Calculations with PBEsol, performed with Quantum ESPRESSO 7.5, are used to establish at which strain along [110] under uniaxial stress the Young's modulus of BN (zinc blende) comes to 916.1 GPa within 2.0 GPa. The settings open to calculation are restricted to -3, -2, -1 and 0 %.

The search is begun at 0 %, where 872.0 GPa is obtained. A value that is too low was obtained in the first run, which used the end point of the range of settings. The remaining settings all lie on one side of it, and −1 % is taken next. It gives 887.3 GPa. A straight line through the last two runs reaches the target at about −2.9 %. The nearest available setting is −3 %, which gives 916.4 GPa. Since this falls within the tolerance, the search is complete, three runs having been made.